**Screening of films with (100) faces for surface energy**

Calculations with PET-OMat-S+D3(BJ) in UPET are used to search 12 films with (100) faces for a surface energy of 1.37 J/m², within 0.05 J/m². One candidate is calculated at a time.

The following table summarises the mean nearest-neighbour distance of the candidates, taken from earlier calculations.

```
candidate	crystal structure	film	mean nearest-neighbour distance (Å)
Hg3Te2Se(100)	I-4m2	4.5 Å	2.6999
ZnCd2SeS2(100)	Imm2	8.1 Å	2.3941
Ga3SbAs2(100)	I-4m2	4.2 Å	2.4633
Hg5Te3Se2(100)	C2	15.4 Å	2.6580
BaCdSbF(100)	P4/nmm	9.3 Å	2.7218
ZnHg4Te5(100)	Imm2	9.0 Å	2.7210
Ga3Sb2P(100)	Imm2	6.2 Å	2.4598
LiSiNO(100)	Pca2_1	5.2 Å	1.6817
MgCd4TeS4(100)	I-4m2	6.4 Å	2.5104
B3PN2(100)	Imm2	6.9 Å	1.5958
K2NiAs2(100)	Cmcm	12.8 Å	2.7151
SnO2(100)	rutile	4.8 Å	2.0328
```

For films with (100) faces, earlier results indicate that the surface energy is mostly lower where the mean nearest-neighbour distance is larger. This trend is used to select the next candidate.

1. The initial candidate is Hg3Te2Se(100), which gives 0.24 J/m².
2. Since the result falls short of the target, the next candidate should have a smaller mean nearest-neighbour distance. This is SnO2(100) (2.0328 Å), which gives 1.39 J/m².

This crystal matches the target of 1.37 J/m² within the tolerance. The search ends after two runs.